One of 10 crystals of space group F-43m is to be identified whose density of states near the Fermi level comes to 0.80 states/eV per atom, within 0.02 states/eV per atom. The candidates are calculated in turn with PBE in CP2K. The structures used here are those obtained earlier by relaxation with PBEsol.

The table below gives the known mean atomic mass of every candidate.

```json
[
  {"candidate": "YNbMo4", "mean atomic mass (u)": 94},
  {"candidate": "MnFeAgGe", "mean atomic mass (u)": 73},
  {"candidate": "LuNbMo4", "mean atomic mass (u)": 109},
  {"candidate": "AlCu2Ag", "mean atomic mass (u)": 65},
  {"candidate": "NaMg4Sc", "mean atomic mass (u)": 28},
  {"candidate": "InCu2Ag", "mean atomic mass (u)": 87},
  {"candidate": "ScTiIr4", "mean atomic mass (u)": 144},
  {"candidate": "Li2PdSb", "mean atomic mass (u)": 61},
  {"candidate": "GaCu2Ag", "mean atomic mass (u)": 76},
  {"candidate": "SrScIr4", "mean atomic mass (u)": 150}
]
```

Within crystals of space group F-43m, those with a higher mean atomic mass have in earlier results mostly shown a higher density of states near the Fermi level. The next candidate is chosen with this in mind.

The first candidate is LuNbMo4, whose density of states near the Fermi level comes out as 0.51 states/eV per atom. The value lies below the target. Choosing a higher mean atomic mass, the next candidate is SrScIr4 at 150 u, giving 0.88 states/eV per atom. A straight line through the last two results places the target at a mean atomic mass of about 141 u. Of the remaining candidates, ScTiIr4 comes nearest (144 u), and it gives 0.81 states/eV per atom. The crystal thus meets the target of 0.80 states/eV per atom, and no further candidate is examined.